### Protocol: selecting one of the crystals that contain cadmium by its volume per atom

Aim: a crystal among 14 crystals that contain cadmium with a volume per atom of 25.95 Å³, within 0.70 Å³. Method: PBE in VASP, one candidate at a time.

The table lists the known mean atomic mass of each candidate.

| candidate | mean atomic mass (u) |
|---|---|
| Zn3CdTe2S2 (P-4m2) | 78.5 |
| CdGeBiN (P3m1) | 102.0 |
| ZnCd3O4 (P-6m2) | 58.3 |
| CdZnS2 (Pmc2_1) | 60.5 |
| CaAlCdSi2 (P3m1) | 47.1 |
| Mg2In2CdSiO8 (Cm) | 39.1 |
| NaCd2 (cubic Laves) | 82.6 |
| ZnAl2Ga2CdO8 (C2/m) | 35.7 |
| Cd2PbSe2S (Imm2) | 103.7 |
| ZnCdO2 (Pm) | 52.4 |
| Cd2Pb2Te2SeS (P1) | 125.7 |
| Zn2CdS3 (Cmc2_1) | 56.6 |
| CdPb2Se3 (P-3m1) | 127.3 |
| VCd7Ge (Cmmm) | 101.2 |

Among crystals that contain cadmium, a higher mean atomic mass has mostly gone with a larger volume per atom in earlier results. I let this guide my choice. My first calculation is for ZnCdO2. It gives 11.99 Å³. Too low. The next candidate has a higher mean atomic mass: Cd2Pb2Te2SeS (125.7 u). The result is 30.53 Å³. A straight line through the last two results puts the target at a mean atomic mass of about 107.6 u. Among the remaining candidates, Cd2PbSe2S comes nearest (103.7 u). It gives 31.89 Å³. The result for Cd2PbSe2S moved away from the target, against the rule of thumb. The mean atomic mass is clearly not all that counts. I continue the search. Since the result exceeds the target, I choose Zn3CdTe2S2, with a lower mean atomic mass of 78.5 u. It yields 25.96 Å³. With this crystal the target is met, and I end the search after four runs.